A search for a set Debye temperature across crystals of space group P2

Among 10 crystals of space group P2, we look for one whose Debye temperature equals 409.7 K within 10.0 K. SevenNet calculates the Debye temperature at the SevenNet-0 level for one candidate at a time.

The mean atomic mass is known beforehand for each candidate:

| candidate | mean atomic mass (u) |
|---|---|
| SiGe2SnO8 | 35 |
| SnCO4 | 32 |
| SiSn2PbO8 | 50 |
| NiCu2Ag | 73 |
| Cu5Au5Sn2 | 128 |
| HfTiMo2Si8 | 54 |
| W5Mo3 | 151 |
| LuScNb2O8 | 44 |
| ZrHfGe2O8 | 45 |
| GeCO4 | 25 |

Within crystals of space group P2, a higher mean atomic mass mostly means a lower Debye temperature, as earlier results show. This trend steers the selection.

The first candidate is W5Mo3, with a Debye temperature of 168.3 K. Too low. The next choice is NiCu2Ag, with a lower mean atomic mass of 73 u, and it returns 265.8 K. To raise the value, we pick a crystal with a lower mean atomic mass, SiGe2SnO8 at 35 u. It gives 646.4 K. A linear estimate places the target at about 59 u in mean atomic mass, so we run HfTiMo2Si8, whose mean atomic mass of 54 u is nearest. The result is 403.1 K. This crystal fits the target of 409.7 K, and the search stops here.